On the pressure required for a given mean nearest-neighbour distance of KLaZr2O6 (I-42m)

The aim is to find the pressure at which the mean nearest-neighbour distance of KLaZr2O6 (I-42m) equals 2.168 Å, within a tolerance of 0.001 Å. The calculations use LDA in Quantum ESPRESSO. The set of settings at which calculations were possible is limited to 0, 1.5, 3 and 4.5 GPa.

Calculated at 0 GPa, the value is 2.173 Å.

At this stage the result is too high. It is known that pressure usually brings the atoms closer together, and the search therefore moves to 1.5 GPa. This setting gives 2.167 Å. The result is therefore within the tolerance, and the search concludes.